Identification of a crystal with a specified density among crystals of space group P-6m2

The aim is to identify which of 11 crystals of space group P-6m2 has a density of 4.132 g/cm³ within 0.200 g/cm³. Candidates are calculated one after another with PET-MAD-S 1.6 in UPET. The mean atomic mass of each candidate is already known and is listed in the following table.

| candidate | mean atomic mass (u) |
|---|---|
| Ba2AuPtAs2 | 136 |
| Y2Cl3F3 | 43 |
| Nb2MoN3 | 54 |
| Al2AsP | 40 |
| Ti2P4Se | 43 |
| SiGe | 50 |
| Cs4SnPBr3 | 102 |
| ZnCdPF | 57 |
| ZrW9 | 175 |
| Zr4ZnGeC2 | 66 |
| Ba2Cu2SbP | 92 |

Among crystals of space group P-6m2, earlier results show that the density is mostly higher where the mean atomic mass is higher. The candidates are chosen with this in mind.

The first candidate is Nb2MoN3, for which a density of 8.443 g/cm³ is obtained. A lower mean atomic mass is sought in the next candidate because the last result lies above the target. This leads to Al2AsP, with 40 u, which gives 3.882 g/cm³. This result is below the target, so a crystal with a higher mean atomic mass is taken next: Y2Cl3F3, whose mean atomic mass is 43 u. It gives 4.166 g/cm³. The target is thereby met within the tolerance, and this crystal is taken as the one looked for.